## How the biaxial strain in the (001) plane can be chosen to give Si3GeSn2N8 (C2) a set strain normal to the plane

Our aim is to find the biaxial strain in the (001) plane at which Si3GeSn2N8 (C2) has a strain normal to the plane of 0.764 %, within 0.100 %. To this end we carry out a series of PBE calculations in VASP. The only settings at which we can run the calculation are -1.6, -0.8, +0.8 and +1.6 %.

Our first run is made at −1.6 % and returns 1.012 %. So far the result is too high. Physics tells us that a crystal that is stretched in a plane usually gets thinner across it, and following that hint we move to −0.8 %, where the value comes out at 0.501 %. The target of 0.764 % falls between the results for −1.6 % and −0.8 %, two adjacent settings, and neither is close enough to count. We therefore report the closer one, −1.6 %, with 1.012 %, and note that a linear estimate puts the target at about −1.21 %.